## Which strain along [1-100] under uniaxial stress gives Nb2CN (P3m1) the required volume per atom

PET-OMat-S calculations in UPET locate the strain along [1-100] under uniaxial stress that gives Nb2CN (P3m1) a volume per atom of 13.949 Å³, within 0.005 Å³. We can run calculations only at -3, -2, -1 and 0 %.

The first run, at 0 %, gives 13.979 Å³. The current result is too high, and stretching a crystal usually gives it more volume. The search therefore tries −2 % next and obtains 13.914 Å³. From the last two runs, a linear estimate gives about −0.9 %. The closest setting is −1 %, and it gives 13.948 Å³. This lies within the tolerance around the target of 13.949 Å³, so the search stops after three runs.